Task: find the biaxial strain in the (0001) plane that gives BN (P6_3/mmc) a band gap of 4.377 eV, within 0.030 eV. The answer comes from r2SCAN calculations done in VASP. The crystal structures were relaxed beforehand with rev-vdW-DF2. A run can be set up at -3, -1.5, 0, +1.5 and +3 %, but not at any other setting.

The first setting is -1.5 %, and it gives 4.254 eV. Too low so far. To learn the direction, a second run is made at 0 %, giving 4.119 eV.

A straight line through the last two runs reaches the target at about -2.9 %. The nearest available setting is -3 %, which gives 4.384 eV. This result is close enough to the target, so no further run is needed.